This section determines the share of In replaced by B that brings the band gap of InAlN2 (Cm) to 4.8 eV, to within 0.2 eV, using PBEsol as implemented in VASP 6.6.1. Calculations are available only at the settings 0, 33.3, 66.7 and 100 %.

The first run, at 66.7 %, gives 3.1 eV. The value is below the target, and one result alone does not indicate the direction to go. A second run at 33.3 % gives 2.3 eV. The last step went in the wrong direction, so the next run is made on the other side, at 100 %. It gives 4.8 eV. The result falls within the tolerance, which ends the search after three runs.